### Search among crystals of space group F-43m for a target maximum zone-centre phonon frequency without LO shift

This search looked among 13 crystals of space group F-43m for one with a maximum zone-centre phonon frequency without LO shift of 397 cm⁻¹, within 30 cm⁻¹, calculating one candidate after another with PET-OMat-S in UPET 0.3.1. The table below lists the mean nearest-neighbour distance of each candidate, taken from earlier calculations.

| candidate | mean nearest-neighbour distance (Å) |
|---|---|
| ZnBe4Ag | 2.353 |
| BaTiCuH6 | 1.991 |
| CsClO4 | 1.791 |
| LaLuCrGa6 | 2.630 |
| Li2AlAg | 2.731 |
| HfSiO4 | 1.684 |
| Hf5SiN8 | 2.013 |
| BaNbCrPbO6 | 2.193 |
| AlNiCuAu | 2.608 |
| BeFeNiSi | 2.336 |
| NaLiZr4O8 | 2.170 |
| MnInNiPd | 2.706 |
| Li2AuSn | 2.830 |

For crystals of space group F-43m, a larger mean nearest-neighbour distance had mostly gone with a lower maximum zone-centre phonon frequency without LO shift in earlier results, and this was used to decide which candidate to try.

1. NaLiZr4O8 came first and gave a maximum zone-centre phonon frequency without LO shift of 545 cm⁻¹.
2. The value was above the target. A larger mean nearest-neighbour distance was needed, and BeFeNiSi, at 2.336 Å, gave 420 cm⁻¹.

This crystal met the target within the tolerance, so the search ended here.